In this example we ask which of 11 crystals of three elements has an effective hole mass of 0.768 mₑ, within 0.070 mₑ. The effective hole mass is calculated for one candidate at a time, using r2SCAN in the unnamed plane-wave code.

Before we begin, it is helpful to see the minimum direct gap of each candidate. The values in the table come from earlier calculations.

| candidate | structure | minimum direct gap (eV) |
|---|---|---|
| BiVO4 | P4/nbm | 1.67 |
| HfGeO4 | P2_1/c | 3.33 |
| TlAgS | Pnma | 0.64 |
| MgGeS3 | R-3 | 1.44 |
| ScIn5N6 | P31m | 0.99 |
| ZnHgSe2 | Cm | 0.40 |
| AlInP2 | I-42d | 2.00 |
| In3As2P | Cmc2_1 | 0.45 |
| NbAgS3 | R3c | 0.89 |
| Pb6SeS5 | P-6m2 | 1.60 |
| TeSO6 | R-3 | 2.06 |

Earlier results for crystals of three elements show that those with a larger minimum direct gap mostly have a larger effective hole mass. We use this trend to guide our choice.

To begin with, we calculate TeSO6 and find an effective hole mass of 2.334 mₑ. Because this is too high, the next run is for ZnHgSe2, a crystal with a smaller minimum direct gap (0.40 eV). It yields 0.137 mₑ. Assuming a straight line through the two most recent points, the target should correspond to a minimum direct gap of about 0.88 eV. We therefore calculate NbAgS3, whose minimum direct gap of 0.89 eV is closest, and obtain 0.780 mₑ. This is the crystal we were looking for, and the search ends here after three runs.